## Screening crystals that contain aluminium for a wanted Debye temperature

Using PBEsol in VASP, we calculate the Debye temperature of 13 crystals that contain aluminium one by one until one comes within 20.0 K of 243.4 K.

The table below lists the mean nearest-neighbour distance for each candidate, as found in earlier calculations.

```
candidate       structure  mean nearest-neighbour distance (Å)
Al2Cu              I4/mcm                               2.5076
ScAl3          Cu3Au type                               2.8799
YScAlN3              P2/m                               2.1849
BaSr2Al3Si3H3          R3                               2.1238
ScAlN2             P4/mmm                               2.1472
Ta2Al5Rh           P4/mmm                               2.7181
ScAlAu2           Heusler                               2.8179
ScAl5N6                R3                               1.9058
AlGa3P3N              R3m                               2.1340
AlGaInAs3              Cm                               2.4794
Al5Sb3AsP              Cm                               2.4939
Al4Bi2SbAs          P-42m                               2.5912
Al2CuAgTe4            I-4                               2.6039
```

In earlier results for crystals that contain aluminium, the crystals with a lower Debye temperature were mostly the ones with a larger mean nearest-neighbour distance, so we use the mean nearest-neighbour distance to guide the search.

1. Our first calculation is for Al5Sb3AsP. The result is 327.6 K.
2. To bring the value down, we choose a crystal with a larger mean nearest-neighbour distance, namely Al2CuAgTe4 (2.6039 Å). The result is 217.3 K.
3. From the last two results, a straight line suggests a mean nearest-neighbour distance of about 2.5779 Å. Among the remaining crystals, Al4Bi2SbAs with 2.5912 Å is closest. It gives 248.0 K.

This is close enough to the target of 243.4 K, so the search ends with this crystal after three runs.